Finding the biaxial strain in the (001) plane at which Si2GeSnO8 (Pm) reaches a target strain normal to the plane

Target: a strain normal to the plane of 1.68 % ± 0.20 % for Si2GeSnO8 (Pm). Runs with r2SCAN+D3(BJ)-ATM in the unnamed code vary the biaxial strain in the (001) plane until the target is met. Runs are possible only at -1.5, -0.75, +0.75 and +1.5 %.

The first run, at -0.75 %, gives 0.78 %. The value so far is too low. Since a crystal that is stretched in a plane usually gets thinner across it, the next run uses -1.5 %. It gives 1.56 %. This lies within the tolerance, so the search ends after two runs.